I ask which of 13 crystals that contain rhenium has a volume per atom of 14.5 Å³, within 0.5 Å³, and calculate the volume per atom for one candidate at a time with PBE in VASP 6.6.1.

The mean atomic mass of each candidate is already known and is listed below.

| candidate | structure | mean atomic mass (u) |
|---|---|---|
| Re2C | P6_3/mmc | 128 |
| CoRe2Si | F-43m | 115 |
| ReMoTe2S2 | Imm2 | 100 |
| SmFeRe3Ge2 | Pnnm | 130 |
| Ba2MnReSb4 | I-4m2 | 125 |
| Hf9CoRe4 | P6_3/mmc | 172 |
| TaCoRe | P3m1 | 142 |
| LaFeReSi2 | Imma | 87 |
| InAgRe2 | P4/mmm | 149 |
| Ag2ReTcO8 | I-4 | 52 |
| CoReB | Pnma | 85 |
| FeReB8 | C2/m | 33 |
| CrReO6 | P4/mmm | 42 |

In earlier results for crystals that contain rhenium, crystals with a higher mean atomic mass mostly had a larger volume per atom. I rely on this when picking the next candidate.

I start with CrReO6 and obtain 12.9 Å³. That is too low, so I turn to a crystal with a higher mean atomic mass: Ag2ReTcO8, whose mean atomic mass is 52 u. It gives 14.7 Å³. So this is the crystal the search was meant to find.